## Worked example: which share of Ge replaced by Si yields the wanted maximum zone-centre vibration frequency for Pt3Ge2 (Cmcm)

The task is to find the share of Ge replaced by Si that brings the maximum zone-centre vibration frequency of Pt3Ge2 (Cmcm) to 256 cm⁻¹, within 6 cm⁻¹. Each run is a calculation with PET-OMat-S in UPET 0.3.1. Only the settings 25, 50, 75 and 100 % are available for the calculations.

Step 1: run at 50 %. The value is 358 cm⁻¹. That is too high. A single point does not show the trend. A run at 25 % gives 259 cm⁻¹. That completes the search. The answer is 25 %, with a value of 259 cm⁻¹, after two runs.